# Films with (0001) faces and their net spin moments per atom: finding a match

So here's the problem: of 11 films with (0001) faces, which one has a net spin moment per atom of 0.8 μB, to within 0.1 μB? We'll compute the net spin moment per atom one candidate at a time, with r2SCAN in the unnamed code.

Each candidate's mean nearest-neighbour distance is already known from earlier calculations, and the table shows them.

| candidate | crystal structure | film | mean nearest-neighbour distance (Å) |
|---|---|---|---|
| MgCuO3(0001) | R-3 | 4.6 Å | 1.904 |
| Sr3MnN3(0001) | P6_3/m | 5.2 Å | 2.077 |
| Co3Rh2(0001) | – | 10 Å, Rh at the surface | 2.452 |
| TiFeO3(0001) | R-3 | 9.2 Å | 1.908 |
| Co3Ir2(0001) | – | 10 Å, Ir at the surface | 2.452 |
| TiCoO3(0001) | R-3 | 9.3 Å | 1.890 |
| Fe2Co3(0001) | – | 10 Å, Fe at the surface | 2.452 |
| Co(0001) | hcp | 6.0 Å | 2.435 |
| ZrFe6Ge4(0001) | R-3m | 13.1 Å | 2.545 |
| TiNiO3(0001) | R-3 | 9.2 Å | 1.856 |
| Ni(0001) | R-3m | 12.0 Å | 2.446 |

Among films with (0001) faces, a larger mean nearest-neighbour distance has mostly gone with a larger net spin moment per atom in earlier results, so we can use the mean nearest-neighbour distance as a guide. So we try Fe2Co3(0001) first, and the net spin moment per atom is 2.2 μB. Since that's too high, we look for a smaller mean nearest-neighbour distance. For TiNiO3(0001) the mean nearest-neighbour distance is 1.856 Å, and the result is 0.4 μB. Using a straight line through the two latest results, we'd want a mean nearest-neighbour distance of about 1.988 Å. Among those left, TiFeO3(0001) is nearest at 1.908 Å, and its result is 0.8 μB. Since the result is within the tolerance of the target value, this is the crystal we wanted.